Among 11 crystals of three elements, which one has a density equal to 7.7 g/cm³, to within 0.2 g/cm³? We answer this by calculating the density of candidates in turn, using rVV10 in the unnamed plane-wave code.

Each candidate's mean atomic mass is available in advance, and the values are set out below.

```
candidate         mean atomic mass (u)
MgH6C2 (P2_1/c)                    6.0
CdCN2 (R-3m)                      38.1
HfTiS4 (C2/m)                     59.1
AlBP2 (C2/m)                      24.9
BiBrO (P4/nmm)                   101.6
NbMo3S8 (Imm2)                    53.1
CoBN2 (P-6m2)                     24.4
Nb3ReSe8 (Cm)                     91.4
ZnSnO2 (P4/nmm)                   54.0
TiCoCl6 (R3)                      39.9
Zr3Te2Se4 (P3m1)                  93.9
```

Earlier results for crystals of three elements show that those with a higher mean atomic mass mostly have a higher density. We use this to guide the choice.

We begin with HfTiS4, and its density is found to be 4.6 g/cm³. Since the value is too low, we choose BiBrO, with a higher mean atomic mass of 101.6 u, and obtain 7.8 g/cm³. This is the crystal we were looking for, so the search ends here.